We search for the share of In replaced by Ga that brings the density of In2AsP (P3m1) to 5.139 g/cm³ ± 0.010 g/cm³. All runs use r2SCAN in the unnamed plane-wave code. Calculations can be done at 0, 16.7, 66.7, 83.3 and 100 % only.

First run: 16.7 %, giving 5.105 g/cm³. Too low. A second run at 66.7 % is needed to see the trend. It gives 4.932 g/cm³. From a straight line through the last two points, the target lies at about 7 %. The run at 0 % gives 5.142 g/cm³. That is close enough to 5.139 g/cm³. No further runs are needed.